Question: which of the 15 films with (10-10) faces that contain indium has a surface energy of 0.811 J/m², within 0.040 J/m²? I calculate the surface energy with PBEsol in VASP, one candidate at a time.

For each candidate the mean nearest-neighbour distance is already known from earlier calculations, as follows.

\begin{tabular}{lrrr}
\hline
candidate & crystal structure & film & mean nearest-neighbour distance (Å) \\
\hline
In3Ni2(10-10) & P-3m1 & 11.3 Å & 2.57 \\
GaInO3(10-10) & P6\_3/mmc & 5.8 Å & 1.96 \\
In(10-10) & hcp & 14.5 Å & 3.21 \\
InN(10-10) & wurtzite & 6.1 Å & 2.07 \\
Ga5InN6(10-10) & P31m & 14.6 Å & 1.93 \\
In3Sb2As(10-10) & P-3m1 & 14.2 Å & 2.85 \\
InSb(10-10) & wurtzite & 8.0 Å & 2.79 \\
AlInO3(10-10) & P6\_3/mmc & 11.3 Å & 1.91 \\
InP(10-10) & wurtzite & 14.4 Å & 2.51 \\
InAs(10-10) & wurtzite & 7.5 Å & 2.60 \\
Sc2GaInO6(10-10) & P-3m1 & 5.8 Å & 1.99 \\
ScGa2InO6(10-10) & P-3m1 & 8.6 Å & 1.95 \\
AlIn2P3(10-10) & P-3m1 & 6.5 Å & 2.53 \\
AlInAs2(10-10) & P-3m1 & 13.3 Å & 2.61 \\
Mg5In(10-10) & P-62m & 9.6 Å & 3.10 \\
\hline
\end{tabular}

In earlier results for films with (10-10) faces that contain indium, mean nearest-neighbour distances and surface energies mostly move in opposite directions, a larger mean nearest-neighbour distance with a lower surface energy. That guides which candidate I try. The first crystal I calculate is Ga5InN6(10-10), with a surface energy of 1.771 J/m². Too high, so next a crystal with a larger mean nearest-neighbour distance: Mg5In(10-10), at 3.10 Å. It gives 0.794 J/m². This is the crystal I was looking for, and the search ends after two runs.